The biaxial strain in the (0001) plane required for a chosen minimum direct gap in SiGe (wurtzite)

Our task is to locate the biaxial strain in the (0001) plane that brings the minimum direct gap of SiGe (wurtzite) to 0.411 eV, within 0.020 eV, by means of PBEsol calculations in Elk. Runs may be carried out at -2.4, -1.6, -0.8 and 0 %, and at no other settings.

We begin at -2.4 %, which yields 0.828 eV.

The first run was made at the extreme setting, and the value obtained is too high. Only settings on one side remain, so -1.6 % is taken next. It gives 0.686 eV.

From a linear estimate based on the last two runs, the target should be reached at about -0.05 %. The run at 0 %, the nearest possible setting, gives 0.404 eV.

This lies within the tolerance of the target, and the search ends here after three runs.

We now collect the runs described above in a single table, keeping the order in which they were made.

```
strain (%)  minimum direct gap (eV)
-2.4                          0.828
-1.6                          0.686
0                             0.404
```